Determination of the biaxial strain in the (0001) plane at which HfS2 (CdI2 type) attains a given in-plane stress

Calculations with PBE+D3(BJ) in VASP are used to determine the biaxial strain in the (0001) plane at which the in-plane stress of HfS2 (CdI2 type) equals -2.780 GPa, within 0.500 GPa. The settings at which a calculation may be performed are restricted to -3, -1.5, +1.5 and +3 %.

A starting value of 4.582 GPa is obtained at +3 %. The next setting is fixed by the observation that more stretching needs more tensile stress. As the present value is too high, the run is made at +1.5 %. It gives 2.425 GPa. The linear estimate from the last two runs is about -2.1 %. Since -1.5 % is the nearest available setting, it is chosen, and it gives -2.719 GPa. The required value, -2.780 GPa, is reproduced within the tolerance, and the search is concluded.

A summary of all runs is given in the following table, arranged in the order in which they were made.

```
strain (%)  in-plane stress (GPa)
3                           4.582
1.5                         2.425
-1.5                       -2.719
```